A target elastic constant C13 among crystals that contain copper

Target: an elastic constant C13 of 118.91 GPa, within 5.00 GPa. Candidates: 11 crystals that contain copper. Each is calculated in turn with PET-OMat-S, using UPET 0.3.1. The volume per atom of each candidate is known from earlier calculations and listed below.

```
candidate,volume per atom (Å³)
Co3Cu3Sb2 (P4mm),13.642
Ga6CoCu (P-6m2),16.045
CuPdGe4 (R-3m),18.032
VCuGe2O6 (R3),10.399
AlCuRu (I4mm),13.222
LiCu2 (P6/mmm),12.659
CuPd2Sn (P4/mmm),15.788
CuGeTeS (R3m),19.987
K3NaCuCl6 (R-3m),29.508
Ba2CuTe3 (P-6),49.697
Cu7Ag2Pt3 (P-4m2),13.786
```

The choice uses a trend from earlier results for crystals that contain copper: where the volume per atom is larger, the elastic constant C13 is mostly lower. First candidate: AlCuRu, with 148.84 GPa. To lower the result, the next crystal has a larger volume per atom: CuPdGe4, 18.032 Å³, giving 67.57 GPa. A linear estimate puts the target at a volume per atom of about 14.993 Å³. CuPd2Sn, at 15.788 Å³, is the nearest remaining candidate and gives 117.37 GPa. This is the crystal sought, and the search stops here after three runs.